The task is to pick out, from 12 films with (11-20) faces, a crystal whose surface energy is 0.63 J/m² within 0.03 J/m². Candidates are run one after another with PBEsol in Quantum ESPRESSO.

Table of mean nearest-neighbour distances for the candidates, taken from earlier calculations:

```
candidate          crystal structure   film  mean nearest-neighbour distance (Å)
LaYO3(11-20)                    P3m1  3.8 Å                               2.1604
Li2TaNbO6(11-20)                 R-3  7.7 Å                               1.9202
MgTiBi2O6(11-20)                 R-3  8.5 Å                               2.0004
Li2Pt(11-20)                  P6/mmm  6.3 Å                               2.4156
Ba2SO(11-20)                    R-3m  4.1 Å                               2.5528
Nb2CN(11-20)                   P-6m2  4.5 Å                               2.0964
Cd5Te2SeS2(11-20)                R3m  4.3 Å                               2.5657
MgPb2(11-20)                   P-6m2  3.5 Å                               3.0939
Ga2PN(11-20)                     R3m  7.0 Å                               2.0099
PdSe(11-20)                NiAs type  5.7 Å                               2.5117
MgZn3HgS5(11-20)                 R3m  5.8 Å                               2.3021
LaSeF(11-20)                P6_3/mmc  8.4 Å                               2.5482
```

Within films with (11-20) faces, earlier results suggest that a larger mean nearest-neighbour distance mostly means a lower surface energy. Candidates picked with that in mind.

Began with Nb2CN(11-20) and got 3.04 J/m². Result above target. Next candidate MgPb2(11-20), whose mean nearest-neighbour distance of 3.0939 Å is larger. It gives 0.51 J/m². Since the last result is too low, tried Cd5Te2SeS2(11-20) (a smaller mean nearest-neighbour distance, 2.5657 Å) and got 0.24 J/m². Against the rule of thumb, Cd5Te2SeS2(11-20) ends up further from the target. Evidently the mean nearest-neighbour distance alone does not decide it. Continuing the search. Going to a smaller mean nearest-neighbour distance because the value is too low: Li2Pt(11-20), mean nearest-neighbour distance 2.4156 Å, result 1.07 J/m². Linear estimate from the last two results: target near a mean nearest-neighbour distance of 2.4952 Å. Closest remaining candidate is PdSe(11-20) (2.5117 Å). Result: 0.64 J/m². This crystal meets the target of 0.63 J/m². Search ended after five runs.